The goal is to find the pressure at which the lattice parameter a of ZrTaNb4N6 (P3m1) comes to 3.0651 Å, give or take 0.0040 Å. The tool for this is PET-OMAD-S, run in UPET. Runs were possible at a fixed set of values, namely 0, 5, 10, 15 and 20 GPa.

At 0 GPa, the first calculation yields 3.1245 Å. So far the value is too high. Physics tells us that pressure usually shortens the lattice parameters. That points the search toward 10 GPa. The run there gives 3.0819 Å. By a linear estimate, the target lies near 13.9 GPa. The next run uses the closest setting, 15 GPa. It returns 3.0678 Å. The value at 15 GPa is 3.0678 Å, close enough to 3.0651 Å. The whole search needed three runs.